## How the pressure can be chosen to give NbCrN2 (R-3m) a required lattice parameter c

The task is to find the pressure at which NbCrN2 (R-3m) has a lattice parameter c of 14.1689 Å, allowing a deviation of 0.0300 Å. To do so, we perform calculations with SevenNet-l3i5 in SevenNet. In the present case, a calculation can be run at 0, 5, 10, 15 and 20 GPa only.

At 0 GPa, the calculated value is 14.4914 Å. Our result is too high, and we use what is known to decide the next step. As pressure usually shortens the lattice parameters, the appropriate setting is 5 GPa. With it we obtain 14.3360 Å. Assuming a straight line through the two most recent points, we expect the target at about 10.4 GPa. The run at 10 GPa, the nearest available setting, gives 14.1826 Å. The result meets the target of 14.1689 Å within the tolerance, and no further runs are needed.